### Searching over the pressure for a target density in LaYAl2O6 (Imm2)

Here the aim is to adjust the pressure until the density of LaYAl2O6 (Imm2) comes within 0.020 g/cm³ of 6.273 g/cm³. Each run is a calculation with r2SCAN in VASP 6.6.1. In the present case, a calculation can be run at 0, 3, 6, 9 and 12 GPa only.

We begin at 9 GPa and obtain 6.199 g/cm³.

The current value is too low. From physics we expect the following: pressure raises the density. Following this, we continue with 12 GPa and obtain 6.274 g/cm³. With this result the target is met within the tolerance. In total the search required two runs.